Finding the pressure that sets the minimum direct gap of GaB3As2N2 (Pmm2)

Question: at which pressure does the minimum direct gap of GaB3As2N2 (Pmm2) reach 0.526 eV, within 0.030 eV? We answer this with rev-vdW-DF2 calculations in VASP. Runs are only possible at 0, 2, 4 and 8 GPa.

At 0 GPa, the first calculation gives 1.038 eV. Run one sat at the edge of the available settings. The value it gave was too high. So the search can only move one way from here. Next up is 2 GPa, which gives 0.833 eV. A linear estimate from the last two points puts the target near 5.0 GPa. We run 4 GPa, the closest setting. It gives 0.700 eV. From a linear estimate, the target lies at about 6.6 GPa. We pick 8 GPa, the nearest available setting, and get 0.535 eV. That is close enough to 0.526 eV. We stop after four runs.

The table below lists every run described above, in the order it was made.

| pressure (GPa) | minimum direct gap (eV) |
|---|---|
| 0 | 1.038 |
| 2 | 0.833 |
| 4 | 0.700 |
| 8 | 0.535 |